The search covers 10 films that contain nitrogen, with the goal of a minimum direct gap of 1.43 eV to within 0.10 eV. Candidates are calculated one by one with PBEsol as implemented in VASP 6.6.1.

Earlier calculations give the mean nearest-neighbour distance of each candidate, as listed in the following table.

| candidate | crystal structure | film | mean nearest-neighbour distance (Å) |
|---|---|---|---|
| GaBN2(11-20) | P3m1 | 5.7 Å | 1.554 |
| Si2CN4(100) | Aea2 | 11.0 Å | 1.483 |
| KSeCN(010) | Pbcm | 6.7 Å | 1.728 |
| Al2In3As4N(010) | R3m | 6.0 Å | 2.386 |
| GaInN2(010) | Cm | 15.1 Å | 1.972 |
| TaNO(110) | C2/m | 7.4 Å | 1.897 |
| Al3AsPN(11-20) | P3m1 | 5.5 Å | 2.112 |
| YScAlN3(11-20) | P3m1 | 6.4 Å | 2.004 |
| AlGa2N3(010) | Immm | 6.2 Å | 2.053 |
| Si2Ge2SbN3O2(100) | – | 10 Å, Sb at the surface | 1.812 |

Among films that contain nitrogen, a larger mean nearest-neighbour distance has mostly gone with a smaller minimum direct gap in earlier results, and the search makes use of this. For the first candidate, TaNO(110), the calculated minimum direct gap is 2.45 eV. This is too high, so the next candidate should have a larger mean nearest-neighbour distance: Al3AsPN(11-20), with 2.112 Å. It gives 0.64 eV. A straight line through the last two results places the target at a mean nearest-neighbour distance of about 2.018 Å. Of the remaining candidates, YScAlN3(11-20) comes nearest, with 2.004 Å, and it gives 1.46 eV. That result is within the tolerance, so this is the crystal that was sought.